This section identifies which of 9 arsenic-doped crystals has a substitution energy of 0.69 eV, within 0.06 eV. We calculated candidates one by one with PET-OMat-S+D3(BJ) in UPET 0.3.1. The candidates and their change in volume per atom, taken from earlier calculations, are given below.

| candidate | crystal structure | defect | change in volume (%) |
|---|---|---|---|
| CdS | wurtzite | As-doped, cell of 36 atoms | 0.91 |
| InP | zinc blende | As-doped, cell of 32 atoms | 0.71 |
| In2SeS | Pm | As-doped, cell of 32 atoms | 0.57 |
| InSe | R3m | As-doped, cell of 28 atoms | -0.17 |
| Ga4SeS3 | P3m1 | As-doped, −2.4% biaxial strain in the (0001) plane, cell of 32 atoms | -0.05 |
| SrSe | rock salt | As-doped, cell of 32 atoms | 0.76 |
| Ga2In2Se3S | P3m1 | As-doped, cell of 32 atoms | 0.01 |
| BiSb3Te6 | P1 | As-doped, cell of 30 atoms | -1.88 |
| WSnSeS3 | P3m1 | As-doped, −1% biaxial strain in the (0001) plane, cell of 24 atoms | -0.49 |

Among arsenic-doped crystals, a larger change in volume per atom mostly goes with a higher substitution energy, according to earlier results. This trend guided the search. As-doped In2SeS was calculated first. It gives 1.59 eV. The result exceeds the target. As-doped InSe, with its smaller change in volume per atom of -0.17 %, gives 1.31 eV. A straight line through the last two results puts the target at a change in volume per atom of about -1.81 %. Of the remaining candidates, As-doped BiSb3Te6 comes nearest (-1.88 %). It gives 0.69 eV. The search ends with As-doped BiSb3Te6, which gives 0.69 eV, after three runs.